For LuScTa2O8 (P2), the biaxial strain in the (001) plane is sought at which the density comes to 7.845 g/cm³, within 0.020 g/cm³. Each run is a calculation with PBE in VASP. The set of settings at which calculations were possible is limited to -1.6, -0.8, 0, +0.8 and +1.6 %.

At 0 %, the initial run yields 7.979 g/cm³. The value obtained so far is too high. Since stretching a crystal usually lowers its density, the next run uses +0.8 %, which gives 7.905 g/cm³.

A linear estimate from the last two runs places the target near +1.45 %. The closest setting that can be used is +1.6 %, and there the value is 7.833 g/cm³. With this result inside the tolerance, the search is complete after three runs.